Crystals of four elements screened for a wanted minimum direct gap

Which of 12 crystals of four elements has a minimum direct gap of 2.873 eV, within 0.070 eV? We calculated the minimum direct gap with r2SCAN in the unnamed plane-wave code, one candidate at a time. Before these calculations, the structures were relaxed with r2SCAN+rVV10. Below, the candidates are listed with their known mean atomic mass.

```
candidate          mean atomic mass (u)
YPbPI2 (P-6m2)                      116
LaPbPI2 (P-6m2)                     126
WMo3Te6Se2 (P3m1)                   116
GaB2As2P (Amm2)                      45
WMoSeS3 (Pm)                         76
CaZnSn2O4 (P4mm)                     51
ScPbPI2 (P-6m2)                     107
Ga2GeSb2S7 (P3m1)                    57
HfTi2GeO8 (Pmm2)                     40
HfTa2GeO8 (Pmm2)                     62
ZnCdSn2O4 (P4mm)                     60
BiSb3Te2Se4 (Cm)                    115
```

The choice of candidates followed a trend from earlier results for crystals of four elements. In these, the minimum direct gap mostly falls as the mean atomic mass rises.

We began with WMo3Te6Se2, which gives 0.366 eV.

To raise the result, we chose GaB2As2P, whose mean atomic mass is lower (45 u). This gives 0.645 eV.

The value is too low. The next candidate, HfTi2GeO8, has a lower mean atomic mass of 40 u and gives 2.829 eV.

It is therefore the crystal we were looking for. The search took three runs.